A band gap of 2.96 eV, within 0.20 eV, is the target for a search among 10 crystals that contain rubidium. The calculations use r2SCAN in GPAW, one candidate after another.

From earlier calculations, the candidates have the following values of formation energy:

```
candidate              formation energy (eV/atom)
RbZn2BCl2O3 (R32)                         -2.0441
Rb2PtC2 (P-3m1)                           -0.2090
RbIn2AgBr8 (P-1)                          -1.1791
RbKLiInCl6 (F-43m)                        -1.9063
Cs3RbAu7Sn2 (R3m)                         -0.4174
Rb2SnF6 (Fm-3m)                           -2.9750
CsRb3Li2In2Cl12 (R3m)                     -1.9356
Rb2SnI6 (Fm-3m)                           -1.1851
RbKTiCl6 (F-43m)                          -2.1021
Rb2CuPbBr6 (Fm-3m)                        -1.3507
```

Among crystals that contain rubidium, a higher formation energy has mostly gone with a smaller band gap in earlier results, and the search uses this as a guide.

First comes Rb2CuPbBr6. Its band gap is 0.00 eV. This is too low, so the next candidate has a lower formation energy: RbKTiCl6, at -2.1021 eV/atom. It gives 2.42 eV. Since the value lies below the target, Rb2SnF6 is chosen next for its lower formation energy of -2.9750 eV/atom. It yields 6.58 eV. The search ends without a match. From the results so far and the rule that guided the search, the wanted crystal should have a formation energy between -2.9750 eV/atom and -2.1021 eV/atom, yet no untried candidate falls in that range. The closest result was 2.42 eV, for RbKTiCl6.